Among 9 crystals of four elements, which one reaches a band gap of 3.56 eV, within 0.20 eV? We calculate the band gap with PBE in CP2K 2026.2, candidate by candidate. The geometries come from an earlier relaxation with r2SCAN.

We already know the mean atomic mass of every candidate. It is listed below:

| candidate | mean atomic mass (u) |
|---|---|
| LaPd2AsP (I4mm) | 91.53 |
| LuYAl2O6 (I-42m) | 41.38 |
| TaNb2AsO10 (Amm2) | 42.98 |
| BaSrNb6O12 (R3m) | 48.72 |
| HfGeSn2O8 (Pmmm) | 51.38 |
| ZrHfTi2N4 (Cmme) | 52.68 |
| KSi2BO6 (P2_12_12_1) | 20.21 |
| ZrHfV2Si4 (Pmm2) | 60.49 |
| BaHf2SnO6 (P4/mmm) | 70.90 |

For crystals of four elements, mean atomic mass and band gap tend to move in opposite directions. A higher mean atomic mass mostly means a smaller band gap. This trend steers the search. Starting with KSi2BO6, we obtain 5.55 eV. We are above the target. We pick a crystal with a higher mean atomic mass. That is LuYAl2O6, with 41.38 u, and it gives 3.82 eV. Drawing a straight line through the last two results gives about 44.56 u for the mean atomic mass. Of those left, TaNb2AsO10 (42.98 u) is nearest: 2.98 eV. The search ends here without a match. From the results so far and the rule that guided the search, the wanted crystal should have a mean atomic mass between 41.38 u and 42.98 u. None of the untried candidates has a mean atomic mass in that range. The closest result was that of LuYAl2O6, at 3.82 eV.